### Biaxial strain in the (11-20) plane needed for a chosen volume per atom in ScNbC2 (R-3m)

We look for the biaxial strain in the (11-20) plane at which ScNbC2 (R-3m) has a volume per atom of 11.252 Å³. A deviation of up to 0.030 Å³ is accepted. Each run is a PBEsol calculation with VASP. Runs can be done at -3, -2, -1 and 0 % and nowhere else. Any answer has to come from one of these settings.

Run 1 is at −3 % and gives 10.990 Å³.

So far the result is too low. From physics, stretching a crystal usually gives it more volume. The next setting is chosen on the side this points to. −1 % gives 11.318 Å³.

The runs at −3 % and −1 % lie on either side of the target. A run at −2 %, between them, gives 11.154 Å³.

The search ends without a match. The target, 11.252 Å³, falls between the results for the neighbouring settings −2 % and −1 %. Both miss it by more than the tolerance. −1 % comes closest, at 11.318 Å³. Interpolating linearly gives about −1.4 %.